**Finding the biaxial strain in the (0001) plane at which GaAlN2 (P3m1) has the wanted band gap**

The question for GaAlN2 (P3m1) is at which biaxial strain in the (0001) plane its band gap reaches 4.005 eV, within 0.010 eV. We answer it with HSE06@PBE calculations in GPAW. The crystal structures were relaxed beforehand with PBEsol, a different method from the one used for these values. The available settings are -2, -1, 0, +1 and +2 %, and any answer must come from this list.

At −2 %, the starting point, the result is 4.159 eV. The first run already used the setting at the end of the range, and its value came out too high. Only settings on one side remain, so the next run used 0 %, which gave 4.077 eV. From a linear estimate through the last two points, the target lies near +1.8 %. We ran the closest available setting, +2 %, and obtained 3.890 eV. A straight line through the last two runs reaches the target at about +0.8 %. The nearest setting available is +1 %, and it gives 4.006 eV. That result falls inside the tolerance, and the search ends after four runs.